Here the thickness of a film with (101) faces serves as the setting to be tuned. The goal is a work function of 4.947 eV for FePt (P4/mmm), within 0.008 eV, as calculated with PBE in SIESTA. The geometries used here come from an earlier relaxation with PBEsol. Runs could be carried out at 4.4, 8.7, 13.1 and 17.5 Å and at no other setting.

The first run, at 4.4 Å, gives 4.687 eV.

The first run was made at an extreme setting. Its result was too low. This left only the settings on one side as candidates. The next choice was 13.1 Å, which gave 4.924 eV.

The target has not yet been reached in this direction. Continuing to 17.5 Å gives 4.943 eV.

This result lies within the tolerance, so the search ends here.

The complete set of runs is given below in the order of execution.

| thickness (Å) | work function (eV) |
|---|---|
| 4.4 | 4.687 |
| 13.1 | 4.924 |
| 17.5 | 4.943 |